Choice of the biaxial strain in the (001) plane for a prescribed strain normal to the plane of Zr4HfTi3Si8 (Pm)

Objective: the biaxial strain in the (001) plane at which Zr4HfTi3Si8 (Pm) has a strain normal to the plane of 0.562 %, to within 0.070 %. Method: PET-MAD-S 1.6 as implemented in UPET. Calculations are available only at the following settings: -1.5, -0.75, +0.75 and +1.5 %.

The first run, at -0.75 %, gives 0.351 %. It is known that a crystal that is stretched in a plane usually gets thinner across it. As the value so far is too low, the search moves to -1.5 %, which gives 0.704 %. No setting meets the tolerance. The target of 0.562 % lies between the results for -1.5 % and -0.75 %, which are neighbouring settings, but neither result is close enough. The closest is -1.5 %, at 0.704 %. Linear interpolation between the two places the target at about -1.20 %.